The task is to find which of 10 crystals that contain zinc has a formation energy of -1.57 eV/atom, to within 0.07 eV/atom. Calculations with MACE-MPA-0 in MACE 0.3.16 give the formation energy of one candidate at a time. Previous calculations fix the mean nearest-neighbour distance of every candidate. The table below gathers these results.

| candidate | structure | mean nearest-neighbour distance (Å) |
|---|---|---|
| Li2ZnSi2O6 | P2 | 1.73 |
| SrHfZn2 | P4/mmm | 3.00 |
| MgZnCd4O6 | P3m1 | 2.10 |
| Na2ZnGeO4 | Pmm2 | 2.07 |
| Mg4ZnS5 | I4/m | 2.58 |
| ZnAu | NiAs type | 2.68 |
| MgZnHgS3 | P3m1 | 2.43 |
| MgZn3S4 | Pm | 2.37 |
| MgZnCdO3 | Imm2 | 2.04 |
| MnZnAl9Mo | P-6m2 | 2.63 |

Earlier results indicate that, within crystals that contain zinc, the formation energy is mostly higher where the mean nearest-neighbour distance is larger. This trend guides the selection.

A calculation for MgZnHgS3, the first candidate, yields -0.76 eV/atom. The value lies above the target, and MgZnCdO3, with a smaller mean nearest-neighbour distance of 2.04 Å, comes next. The calculation yields -1.81 eV/atom. A straight line through the last two results puts the target at a mean nearest-neighbour distance of about 2.13 Å. Of the candidates left, MgZnCd4O6 comes nearest with 2.10 Å, and it gives -1.45 eV/atom. Too high, so we pick a crystal with a smaller mean nearest-neighbour distance. The choice is Na2ZnGeO4, at 2.07 Å, which gives -1.60 eV/atom. This matches the target of -1.57 eV/atom, and the search stops after four runs.